Calculations with MACE-MPA-0 in MACE were made for one candidate after another, to find among 11 crystals that contain vanadium one with an elastic constant C11 of 217.72 GPa within 20.00 GPa.

Before the search, the formation energy of each candidate was known from earlier calculations. The values were these.

| candidate | structure | formation energy (eV/atom) |
|---|---|---|
| TiVSi | half-Heusler | 0.3368 |
| ZrHf2VN4 | P3m1 | -1.5188 |
| Ta2V2CN3 | P3m1 | -0.8917 |
| VB2 | P6_3/mmc | -0.5996 |
| TiVN | P4/nmm | -1.2073 |
| VAg3 | Cu3Au type | 0.3693 |
| VMn2Al | Heusler | -0.3514 |
| VAu | P4/nmm | -0.0063 |
| TiV | I4_1/amd | 0.1059 |
| Ta2V3CN4 | P3m1 | -0.7782 |
| TaVBe2B2 | P-6m2 | -0.5792 |

Among crystals that contain vanadium, a higher formation energy had mostly gone with a lower elastic constant C11 in earlier results, and the candidates were chosen accordingly.

1. The first candidate was TiV, with an elastic constant C11 of 135.17 GPa.
2. A result that low called for a lower formation energy. The next candidate, VAu, with a formation energy of -0.0063 eV/atom, gave 164.25 GPa.
3. Since the value was below the target, the search moved to a lower formation energy with VMn2Al, at -0.3514 eV/atom, which gave 274.67 GPa.

After three runs, the search was closed with no crystal found. The guiding rule and the earlier results placed the formation energy of the wanted crystal between -0.3514 eV/atom and -0.0063 eV/atom. No candidate left to try lay in this interval. The nearest value obtained was 164.25 GPa, for VAu.